## Selecting a crystal from crystals of three elements by its volume per atom

Among 9 crystals of three elements, we seek one whose volume per atom equals 16.1 Å³ within 0.3 Å³, evaluating the candidates one after another with PBE in VASP. For each candidate, the mean atomic mass is already available, as shown in the following table.

| candidate | mean atomic mass (u) |
|---|---|
| Er2Al9Fe3 (Cmcm) | 53 |
| SnIBr (P4/nmm) | 109 |
| ScGe4Sn3 (Pm-3m) | 86 |
| Li4MgHg3 (Im-3m) | 82 |
| Al5GaN6 (R32) | 24 |
| Tm4Fe3Sb8 (I222) | 121 |
| KOs2S6 (Fd-3m) | 68 |
| ZrVP (Pnma) | 58 |
| ZrGa4Co (Cmcm) | 72 |

Among crystals of three elements, a higher mean atomic mass has mostly gone with a larger volume per atom in earlier results, which helped direct the search. For the first candidate, Li4MgHg3, the calculation gives 18.5 Å³. Since the result lies above the target, we turn to a crystal with a lower mean atomic mass, namely ZrGa4Co (72 u), which yields 16.1 Å³. Its value matches the target of 16.1 Å³ within the tolerance, so this crystal is the one the search was looking for.